The aim is to find which of 12 crystals of space group Cm has a volume per atom of 11.608 Å³, within 0.700 Å³. The volume per atom is calculated with PET-MAD-S 1.6 in UPET, one candidate at a time.

The candidates, with their known mean atomic mass:

<table>
<tr><th>candidate</th><th>mean atomic mass (u)</th></tr>
<tr><td>Cd3TeSeS</td><td>95.98</td></tr>
<tr><td>Y2GaIn3N6</td><td>56.34</td></tr>
<tr><td>In4Sb3As</td><td>112.44</td></tr>
<tr><td>AlIn4Sb2As3</td><td>95.45</td></tr>
<tr><td>Al4Sb2AsP</td><td>57.17</td></tr>
<tr><td>InAg3</td><td>109.61</td></tr>
<tr><td>AlGa3In3BN8</td><td>43.97</td></tr>
<tr><td>ZnAu2SnSe3S</td><td>105.88</td></tr>
<tr><td>Ba3SrSi4N8</td><td>45.25</td></tr>
<tr><td>SiSnPb</td><td>118.00</td></tr>
<tr><td>ZnCd3Te2SeS</td><td>96.11</td></tr>
<tr><td>Ta3VS10</td><td>65.31</td></tr>
</table>

For crystals of space group Cm, earlier results show mean atomic masses and volumes per atom rising together in most cases, and the choice of candidates follows this.

First, Ta3VS10 is calculated: 25.289 Å³. Too high, so we move to a lower mean atomic mass: AlGa3In3BN8, with 43.97 u, gives 12.077 Å³. With the target of 11.608 Å³ met within tolerance, this crystal ends the search. In total, two runs were made.